For AlInSbAs (P3m1), the thickness of a film with (11-20) faces that gives an ionisation energy of 5.31 eV, within 0.03 eV, is sought here with r2SCAN in the unnamed code. The accessible settings are limited to 4.3, 8.6, 13 and 17.3 Å, and no intermediate values can be run.

The search starts at 4.3 Å, which gives 5.56 eV. With the first run at the end of the available range and its result too high, all remaining candidates lie on one side. 13 Å is tried next and gives 5.14 eV. With the target between the values at 4.3 Å and 13 Å, the next setting is 8.6 Å, in between. The result is 5.31 eV. That result lies within the tolerance, so the search stops here after three runs.